We want a mean nearest-neighbour distance of 2.6990 Å for Zr4Al2SbP (Pm), within 0.0030 Å. The setting to change is the biaxial strain in the (001) plane. All runs are PBE calculations in CP2K 2026.2. The available settings are -1.5, 0, +1.5 and +3 %. Runs at any other setting are not possible.

The first run, at +3 %, gives 2.7456 Å.

From physics we know that stretching a crystal usually moves its atoms apart. The current value is too high, so we move to 0 %. The result is 2.6993 Å. This is close enough to 2.6990 Å. The search ends after two runs.